Among 10 crystals of space group P4/mmm, which one has a maximum zone-centre phonon frequency without LO shift of 431 cm⁻¹ (within 20 cm⁻¹)? We compute candidates singly with PET-OMat-S in UPET.

The table below lists the known mean atomic mass of each candidate.

| candidate | mean atomic mass (u) |
|---|---|
| CaTi2PbS6 | 53.5 |
| Ti3Nb2MoN6 | 42.5 |
| TiMnPb2O6 | 61.3 |
| Al5Fe3 | 37.8 |
| Cd3SnTe2S2 | 96.9 |
| VW2MoSi8 | 61.6 |
| Sr2HfCrO6 | 50.2 |
| Al5RhW2 | 75.7 |
| Na4SrSe2I2 | 65.7 |
| SrLi4Se2I2 | 58.6 |

To choose candidates, we use a trend from earlier results: among crystals of space group P4/mmm, a higher mean atomic mass mostly comes with a lower maximum zone-centre phonon frequency without LO shift.

The search begins with Al5RhW2 and obtains 357 cm⁻¹. That is too low, so we take a crystal with a lower mean atomic mass: Na4SrSe2I2, with 65.7 u. It gives 245 cm⁻¹. Na4SrSe2I2 goes against the rule of thumb and moves away from the target. The mean atomic mass alone does not decide, and we go on. Since the value is too low, we choose Sr2HfCrO6, with a lower mean atomic mass of 50.2 u, and obtain 755 cm⁻¹. Fitting a straight line to the last two results places the target at a mean atomic mass of about 60.0 u. TiMnPb2O6, at 61.3 u, is the closest of those left, and its result is 623 cm⁻¹. Since the value is too high, we choose VW2MoSi8, with a higher mean atomic mass of 61.6 u, and obtain 421 cm⁻¹. With this the target 431 cm⁻¹ is reached, and this crystal is our answer. The search uses five runs.